Which pressure brings the mean nearest-neighbour distance of GaAlN2 (P3m1) to 1.896 Å, within 0.001 Å? PBEsol calculations in VASP are made at several settings to find out. Runs are available only at 0, 2.5, 5 and 7.5 GPa.

At 0 GPa, the first result is 1.911 Å. It is known that pressure usually brings the atoms closer together. The value so far being too high, 2.5 GPa was chosen next and gave 1.903 Å.

By a straight line through the two latest values, the target lies at about 4.7 GPa. At 5 GPa, the nearest setting, the result is 1.896 Å. The value is close enough to the target, so no further run is needed. The search took three runs.